Suppose we need a crystal with a density of 10.17 g/cm³, within 0.20 g/cm³, and we have 10 crystals of space group F-43m to choose from. The density is calculated with PBE in VASP 6.6.1, one candidate at a time.

The table below gives the mean atomic mass of each candidate, a value we already know before the search begins.

```
candidate  mean atomic mass (u)
In5Sb                       116
MnSi4C                       30
Si4Cl                        30
NaTa4F                      128
WTe4                        139
TbSbO4                       57
LaF5                         39
BiH4                         43
TiTeS4                       51
HoSiI4                      117
```

Earlier results for crystals of space group F-43m show that those with a higher mean atomic mass mostly have a higher density as well, and we can use this to guide our choice.

We begin with LaF5, whose density comes out as 5.66 g/cm³. That falls short of the target, so we move to a higher mean atomic mass and calculate NaTa4F (128 u). The result is 10.24 g/cm³. That is close enough to 10.17 g/cm³, which makes this crystal the one we wanted. We needed two runs to find it.